The substitution energy of mercury-doped crystals that contain selenium: a screening study

The task is to find, among 8 mercury-doped crystals that contain selenium, one with a substitution energy of 2.725 eV, within 0.020 eV. Candidates are calculated one after another with PET-OMat-S+D3(BJ) in UPET 0.3.1.

The table below gives the change in volume per atom for each candidate, taken from earlier calculations.

```
candidate,crystal structure,defect,change in volume (%)
InSe,P-6m2,"Hg-doped, cell of 32 atoms",-0.4
Ga3InSe3S,P3m1,"Hg-doped, cell of 32 atoms",-0.7
Al2SeS,P-6m2,"Hg-doped, cell of 32 atoms",0.7
AlCdAsSe,R3m,"Hg-doped, cell of 28 atoms",1.8
GaIn3Se3S,P3m1,"Hg-doped, −1.6% biaxial strain in the (0001) plane, cell of 32 atoms",-0.3
Ga2SeS,P-6m2,"Hg-doped, cell of 32 atoms",0.6
Li2AlInSe4,I-4,"Hg-doped, cell of 32 atoms",1.9
GaInSe2,P-6m2,"Hg-doped, cell of 32 atoms",-0.2
```

Among mercury-doped crystals that contain selenium, a larger change in volume per atom has mostly gone with a higher substitution energy in earlier results. This guides which candidate to try next. Hg-doped AlCdAsSe is the first candidate. Its result is 1.561 eV. The value is too low. Hg-doped Li2AlInSe4, whose change in volume per atom is larger at 1.9 %, comes next and gives 2.723 eV. This crystal meets the target within the tolerance, and no further candidates need to be checked.